## Selection among crystals that contain oxygen by density

The search covers 9 crystals that contain oxygen. Target: a density of 8.333 g/cm³, tolerance 0.100 g/cm³. Each candidate is calculated separately with r2SCAN in GPAW. For guidance, the already known mean atomic mass of the candidates is tabulated below.

| candidate | mean atomic mass (u) |
|---|---|
| TiZnO3 (cubic perovskite) | 32 |
| LiSnO3 (P4mm) | 35 |
| YOF (half-Heusler) | 41 |
| Zr2NbO6 (P-3m1) | 41 |
| Ba2ScTaO6 (Amm2) | 60 |
| LaYAl2O6 (P4/mmm) | 38 |
| HgNO3 (R3m) | 53 |
| TiSnPb2O6 (Pmm2) | 68 |
| ZnGeO3 (R-3) | 37 |

Earlier results for crystals that contain oxygen show that a higher mean atomic mass mostly goes with a higher density. This guides the choice among crystals that contain oxygen.

Candidate 1: LiSnO3. Result: 4.385 g/cm³.

Since the value falls short of the target, TiSnPb2O6 is chosen next for its higher mean atomic mass of 68 u. Result: 8.508 g/cm³.

Since the value exceeds the target, Ba2ScTaO6 is chosen next for its lower mean atomic mass of 60 u. Result: 6.997 g/cm³.

Search closed without a match. The results so far and the search rule place the wanted crystal at a mean atomic mass between 60 u and 68 u. None of the untried candidates falls in that interval. Closest result: TiSnPb2O6, at 8.508 g/cm³.